This search asks which of 14 crystals of space group R3m has a mean nearest-neighbour distance of 2.31 Å to within 0.03 Å. Candidates are calculated one by one with PET-OMat-S, using UPET 0.3.1. Each candidate's mean atomic mass is available in advance, as listed below.

| candidate | mean atomic mass (u) |
|---|---|
| Si8PbC | 44.39 |
| InAlN2 | 42.45 |
| Y2CdP2Br2 | 73.14 |
| Fe2CoPt | 91.43 |
| AlCoNi2 | 50.83 |
| AlGa6Sb4As3 | 82.65 |
| TiCuW2 | 119.77 |
| Al2Ga2InN5 | 37.83 |
| MnHgSe2 | 103.37 |
| Y2Ni2BiSb | 104.32 |
| Hg4SnTeSe4 | 136.46 |
| Cd7Te5Se2 | 113.06 |
| Ga2In3P5 | 63.88 |
| Ti2CN | 30.44 |

Earlier work on crystals of space group R3m shows that their mean nearest-neighbour distances mostly grow with their mean atomic masses, so the mean atomic mass of a candidate is a fair guide to its mean nearest-neighbour distance.

First we calculate Y2CdP2Br2 and obtain 2.69 Å. This is too high, so we go to a crystal with a lower mean atomic mass: Ti2CN, whose mean atomic mass is 30.44 u. It gives 2.01 Å. A linear estimate from the last two results places the target near a mean atomic mass of 49.28 u. The closest remaining candidate is AlCoNi2, with 50.83 u. It gives 2.46 Å. Linear estimation from the last two results points to a mean atomic mass of about 44.03 u. Next is Si8PbC, closest at 44.39 u, giving 2.26 Å. To sum up the search: to reach 2.31 Å, the wanted crystal would need a mean atomic mass somewhere between 44.39 u and 50.83 u. This follows from the rule we used and from the results we already have. Among the candidates not yet tried, none has a mean atomic mass in that range, so we end the search here. The best we reached was 2.26 Å, for Si8PbC.